### Setting the in-plane stress of Pt6Si2Ge (P-62m) through the biaxial strain in the (0001) plane

Take Pt6Si2Ge (P-62m). We change its biaxial strain in the (0001) plane until the in-plane stress is −2.15 GPa, within 0.30 GPa. The calculations are PET-OMat-S, done in UPET. There are runs at -2, -1, +1 and +2 %. Those are the only settings we can use.

At −2 %, the first run gives −2.95 GPa. The value came out too low. What we know is that more stretching needs more tensile stress. So −1 % is the sensible next step. It gives −1.57 GPa. The target −2.15 GPa is between two neighbouring settings, −2 % and −1 %. Each result is outside the tolerance. The closer of the two is −1 %, which gives −1.57 GPa. If we connect the two results with a straight line, it reaches the target at about −1.4 %.